Screening crystals that contain mercury for a desired minimum direct gap

Which of 9 crystals that contain mercury has a minimum direct gap of 0.57 eV, within a tolerance of 0.07 eV? To answer this, the minimum direct gap of individual candidates is calculated in turn with revTPSS in VASP 6.6.1. The calculations were performed on crystal structures that had first been relaxed with PBEsol.

For all candidates, the mean atomic mass is known in advance and is given below.

| candidate | structure | mean atomic mass (u) |
|---|---|---|
| Zn2Hg3Se2S3 | R3m | 98.7 |
| Cd3HgTe3Se | R3m | 124.9 |
| HgSe2C2 | Pc | 76.5 |
| HgPb3Te3Se | R3m | 160.5 |
| CdHgS2 | R3m | 94.3 |
| Hg3PIO4 | P2_13 | 91.5 |
| ZnHgS2 | P6_3mc | 82.5 |
| Na4HgP2 | R-3m | 50.6 |
| Mg3HgTe3Se | R3m | 91.9 |

In selecting candidates, use is made of the observation, based on earlier results for crystals that contain mercury, that a higher mean atomic mass is mostly associated with a smaller minimum direct gap.

The first candidate is Cd3HgTe3Se, with a minimum direct gap of 0.26 eV.

Since the result falls short of the target, the next candidate is chosen with a lower mean atomic mass. This is Zn2Hg3Se2S3, with a mean atomic mass of 98.7 u, and its calculation yields 0.21 eV.

With Zn2Hg3Se2S3, the result diverged from the target in spite of the rule of thumb, which suggests that more than the mean atomic mass is involved. To raise the result, a candidate with a lower mean atomic mass is selected, namely ZnHgS2 (82.5 u). It yields 0.59 eV.

With this result, the crystal sought has been found, the target of 0.57 eV having been met after three runs.